This part of the data set asks at which strain along [010] under uniaxial stress the mean nearest-neighbour distance of NbWO4 (Cmmm) reaches 1.9854 Å, within 0.0008 Å. The answer comes from calculations with PBEsol in VASP 6.6.1. The settings covered by the runs are -1.5, -1, -0.5 and 0 %. No other settings can be checked with this data.

At 0 %, the first calculation gives 1.9915 Å. The current value is too high, and stretching a crystal usually moves its atoms apart. The search therefore moves to -0.5 %, which gives 1.9871 Å. Moving further in the same direction, the run at -1 % gives 1.9829 Å. The search ends without a match. Of the available settings, -1 % and -0.5 % are neighbours, and their results fall on either side of 1.9854 Å. Neither lies within the tolerance. The nearer one is -0.5 %, at 1.9871 Å. Interpolating linearly between them gives about -0.70 % for the target.